### Effect of thickness of a film with (100) faces on the mean nearest-neighbour distance of Al2Ru (I4/mmm)

The question is which thickness of a film with (100) faces brings the mean nearest-neighbour distance of Al2Ru (I4/mmm) to 2.5661 Å, within 0.0020 Å. It is answered with PBEsol in Quantum ESPRESSO 7.5. The data set covers 6.2, 9.4, 12.5 and 15.6 Å and no other settings.

The search begins at 12.5 Å, with a result of 2.5593 Å. The result is below the target. A second run at 9.4 Å shows the direction. It gives 2.5493 Å. The last step went the wrong way. The next run is at 15.6 Å, on the other side. It gives 2.5650 Å. This matches the target of 2.5661 Å within the tolerance. The search stops after three runs.